### Which biaxial strain in the (001) plane gives the target minimum direct gap for NbVO5 (Cm)

The question was at which biaxial strain in the (001) plane the minimum direct gap of NbVO5 (Cm) reached 1.788 eV, within 0.020 eV. I answered it with calculations using PBE in SIESTA. The calculations could only be run at -1.5, 0, +1.5 and +3 %.

My first run was at 0 %. It gave 1.938 eV. This was too high. With only one result I could not tell which way to move, so the second run was at +1.5 %, giving 1.777 eV. That matched the target of 1.788 eV within the tolerance, so I stopped.